I am looking for a crystal among 8 crystals that contain tin whose density of states near the Fermi level is 0.07 states/eV per atom, within 0.01 states/eV per atom. Each candidate is calculated in turn with LDA+SOC in GPAW. Before these calculations, all structures were relaxed with PBEsol.

Here is the mean atomic mass of each candidate, known beforehand.

```json
[
  {"candidate": "RuSn2 (I4/mcm)", "mean atomic mass (u)": 112.83},
  {"candidate": "GeSn2C (Pmm2)", "mean atomic mass (u)": 80.52},
  {"candidate": "MgSn3S4 (Pm-3m)", "mean atomic mass (u)": 63.58},
  {"candidate": "Cu3Ag3Sn2 (Pm)", "mean atomic mass (u)": 93.96},
  {"candidate": "CdSn3S4 (Pm-3m)", "mean atomic mass (u)": 74.60},
  {"candidate": "ZnSn3S4 (Pm-3m)", "mean atomic mass (u)": 68.72},
  {"candidate": "Ag3Au3Sn2 (Pm)", "mean atomic mass (u)": 143.99},
  {"candidate": "Si2GeSn (R3m)", "mean atomic mass (u)": 61.88}
]
```

For crystals that contain tin, earlier results suggest that a higher mean atomic mass mostly goes with a higher density of states near the Fermi level, and the choice of candidates follows this.

The first candidate is MgSn3S4, and its density of states near the Fermi level comes out as 0.09 states/eV per atom. Above target. The next choice is Si2GeSn, with a lower mean atomic mass of 61.88 u, giving 0.07 states/eV per atom. With this, the crystal that meets the target of 0.07 states/eV per atom is found, and the search ends.